Our candidates are 11 crystals of space group Cm. The goal is a volume per atom of 29.2 Å³, within 0.8 Å³. Each calculation uses PBE in VASP and covers one crystal. For each candidate we already know the mean atomic mass. The table lists it.

```
candidate       mean atomic mass (u)
Ta2Nb3N5                       71.07
Sc3GaInN5                      38.94
Al2GaB3P6                      28.50
Ge2Sb2Se5                      87.07
Si5GeC2                        29.63
Al3In3Bi2SbAs3                 99.16
Cs5AgSe2S                     106.94
Al2Ga2InSbAs4                  72.97
NaLi2C3N3O3                    13.58
Y4ScInN6                       49.95
AlBAs2                         46.91
```

We can lean on earlier results for crystals of space group Cm. In those, crystals with a higher mean atomic mass mostly had a larger volume per atom. The choice follows this trend.

Our first calculation is for Al2Ga2InSbAs4. It gives 26.0 Å³.

This is too low, so we go to a crystal with a higher mean atomic mass. That is Ge2Sb2Se5, with 87.07 u. Its result is 27.1 Å³.

That is too low. So next we pick a crystal with a higher mean atomic mass: Al3In3Bi2SbAs3, at 99.16 u. It gives 30.7 Å³.

So far the results point to a window. The wanted crystal should have its mean atomic mass between 87.07 u and 99.16 u. That follows from the data and from the rule we searched by. But no untried candidate sits in that window, so the search closes empty. Closest so far: Al3In3Bi2SbAs3, with 30.7 Å³.